It was to be found at which share of Y replaced by Sc the mean nearest-neighbour distance of YS (rock salt) comes to 2.619 Å, within 0.008 Å. For this, calculations were run with PBEsol in VASP. The answer has to be looked for among 0, 25, 50, 75 and 100 %, since runs are possible at these settings only.

At 50 %, the first run gave 2.663 Å. Too high a value was obtained, and one run does not show which way to go. A second run at 75 % gave 2.623 Å. This agrees with the target of 2.619 Å within the tolerance. In total, two runs were made.